Among 8 films with (110) faces, the aim is one with an electron affinity of 1.04 eV, within 0.07 eV. Candidates are calculated one after another with r2SCAN in VASP. Before these calculations, the structures were relaxed with PBE, a different method.

For each candidate, the band gap is known from previous calculations:

| candidate | crystal structure | film | band gap (eV) |
|---|---|---|---|
| Ba2CaMoO6(110) | Fm-3m | 12.0 Å | 2.35 |
| Rb2BrCl(110) | P4/mmm | 11.6 Å | 4.65 |
| MgHfN2(110) | I-42d | 8.6 Å | 1.64 |
| GaN(110) | zinc blende | 4.8 Å | 1.49 |
| Ge6P2N4O3(110) | – | 9 Å, P at the surface | 0.72 |
| Mg2Pb(110) | antifluorite | 4.9 Å | 0.49 |
| SiC(110) | zinc blende | 15.5 Å, H-capped | 2.06 |
| GaSb(110) | zinc blende | 17.6 Å | 0.60 |

Among films with (110) faces, a larger band gap has mostly gone with a smaller electron affinity in earlier results. That guided the choice here. I started with SiC(110). Its electron affinity comes out as 3.20 eV. Too high. I moved to a larger band gap with Rb2BrCl(110) (4.65 eV), which gives 1.00 eV. That meets the target of 1.04 eV, and the search stops after two runs.